## Search over strain along [100] under uniaxial stress for a wanted band gap of Al2GaInN4 (Pm)

Calculations with PBEsol in PySCF 2.15.1 determine the strain along [100] under uniaxial stress that brings the band gap of Al2GaInN4 (Pm) to 1.517 eV within 0.009 eV. Of all settings, only -0.75, 0, +0.75 and +1.5 % can be used for runs.

Starting at +0.75 %, the result is 1.584 eV. The value is too high, and the direction is not yet known. A second run at 0 % gives 1.641 eV. A straight line through the last two results points to about +1.63 %. The nearest setting, +1.5 %, gives 1.523 eV. The search is complete after three runs, as this result lies within tolerance.

Runs in chronological order:

| strain (%) | band gap (eV) |
|---|---|
| 0.75 | 1.584 |
| 0 | 1.641 |
| 1.5 | 1.523 |